Search among 11 sheets that contain iodine for a minimum direct gap of 3.04 eV, within 0.07 eV. Method: PBEsol in SIESTA, one candidate per run.

The table below lists the mean nearest-neighbour distance of every candidate, taken from earlier calculations.

```
candidate    mean nearest-neighbour distance (Å)
NbS2I2                                      2.49
Ge2Sn2P2IBr                                 2.62
CaSnI2F2                                    2.69
CdI2                                        2.98
SnIBr                                       3.05
YTe2I2                                      2.87
HfTe2I2                                     2.84
BiIO                                        2.70
Cd2Sn2P2IBr                                 2.75
PbIBr                                       3.10
SbAsI6                                      2.90
```

The choice relies on earlier results for sheets that contain iodine: where the mean nearest-neighbour distance is larger, the minimum direct gap is mostly larger.

CdI2 is calculated first: 2.78 eV. Below target. SnIBr, whose mean nearest-neighbour distance is larger at 3.05 Å, gives 2.66 eV. The result for SnIBr moved away from the target, against the rule of thumb. Mean nearest-neighbour distance is not all that counts. The search continues. Next, PbIBr was chosen for its larger mean nearest-neighbour distance of 3.10 Å, since the previous value was too low. It yields 3.06 eV. This crystal matches the target of 3.04 eV. The search ends after three runs.